We look for the biaxial strain in the (001) plane that brings the in-plane stress of TaWMo2 (P2/m) to −2.96 GPa, allowing a deviation of 0.60 GPa. Each run uses SevenNet-l3i5 in SevenNet 0.13.0. Only the settings -2, -1, +1 and +2 % are available for the runs, so the answer has to be one of these.

The search begins with a run at +2 %, which gives 5.98 GPa. It is known that more stretching needs more tensile stress. Since the value so far is too high, this points the search toward +1 %, and that setting gives 3.09 GPa.

A linear estimate based on the last two runs gives about −1.1 %. Running at the nearest setting, −1 %, yields −3.22 GPa. This is within the tolerance of the target, so the search ends here.